## Screening crystals of space group P1 for a target band gap

This workflow searches 10 crystals of space group P1 for one whose band gap equals 0.85 eV to within 0.09 eV, calculating candidates one after another with PBE in VASP. For each candidate, the volume per atom is known from previous calculations. The values are as follows.

| candidate | volume per atom (Å³) |
|---|---|
| AlGaBiP | 26.55 |
| Al4Ga3InN8 | 11.67 |
| W2MoSi5Ge | 13.90 |
| Zr3HfS8 | 20.73 |
| TaNb2VO10 | 13.80 |
| LuYNb2O8 | 12.02 |
| TeSe8 | 30.05 |
| TaVTeSe7 | 23.40 |
| Cs4Ga3BSe12 | 34.53 |
| AlIn4Sb4As | 33.61 |

In earlier results for crystals of space group P1, crystals whose volume per atom is larger mostly have a band gap that is smaller, which serves as a guide for the selection. Starting the search, AlIn4Sb4As is calculated first and gives 0.00 eV. Since the result lies below the target, a crystal with a smaller volume per atom is taken next: AlGaBiP, at 26.55 Å³, which gives 0.00 eV. With the last result too low, Zr3HfS8 is chosen next for its smaller volume per atom of 20.73 Å³. Its calculation gives 0.76 eV. Since the result lies within the tolerance around the target of 0.85 eV, this crystal is the one sought, and the search is complete.